The task is to find the strain along the line at right angles to a shortest lattice vector under uniaxial stress at which W2MoSe3S3 (single layer) has a mean nearest-neighbour distance of 2.4582 Å, within 0.0006 Å. Each trial is a GFN1-xTB calculation in tblite 0.8.0. Only the settings -1.2, 0, +1.2 and +2.4 % can be computed. Intermediate values are not available.

We begin at +2.4 % and obtain 2.4649 Å. Our value is too high at this stage. Since stretching a crystal usually moves its atoms apart, the next setting to try is 0 %, and it gives 2.4582 Å. This meets the target of 2.4582 Å within the tolerance, and the search ends after two runs.